### SrSiSb (R3): finding the pressure that gives the wanted lattice parameter c

We want the lattice parameter c of SrSiSb (R3) to be 11.36 Å, give or take 0.01 Å. The setting we change is the pressure. Each run is a PBEsol calculation in the unnamed plane-wave code. Pick from 0, 0.5, 1 and 1.5 GPa. Those are the only settings we can run.

Our first setting is 0 GPa. It gives 11.40 Å. The last value was too high. Since pressure usually shortens the lattice parameters, the right move is toward 1 GPa. The result there is 11.32 Å. The linear estimate from the last two runs is about 0.50 GPa. The nearest setting is 0.5 GPa. There we get 11.36 Å. The search ends here, after three runs, since this result meets the target within the tolerance.